Exercise: find the share of Sr replaced by Ba for which the mean nearest-neighbour distance of Sr2NbAlO6 (P4/mmm) equals 2.124 Å to within 0.002 Å. We use PBEsol, as implemented in the unnamed code. Only the settings 0, 25, 50, 75 and 100 % are available for the calculations.

A first calculation at 75 % yields 2.112 Å. The value falls short of the target. We do not yet know the direction of change, so a second run is made at 50 %. The result is 2.104 Å. We moved away from the target. The next setting, 100 %, lies on the other side. There we get 2.125 Å. That is close enough to 2.124 Å. No further run is needed.

The table below lists all runs described above. They appear in the order in which they were made.

| share replaced (%) | mean nearest-neighbour distance (Å) |
|---|---|
| 75 | 2.112 |
| 50 | 2.104 |
| 100 | 2.125 |